To see where the mean nearest-neighbour distance of WMoS4 (single layer) comes to 2.394 Å within 0.001 Å, I varied the biaxial strain in its plane and calculated each case with PBEsol in GPAW 26.7.0. Any run I do has to be at one of 0, +0.75, +1.5 and +2.25 %, as no other settings are possible.

At +0.75 %, the first result was 2.399 Å.

The last result was too high, and since stretching a crystal usually moves its atoms apart, 0 % was the sensible next setting. That run gave 2.394 Å. That falls within the tolerance, so I did not need further runs. It took two runs in all.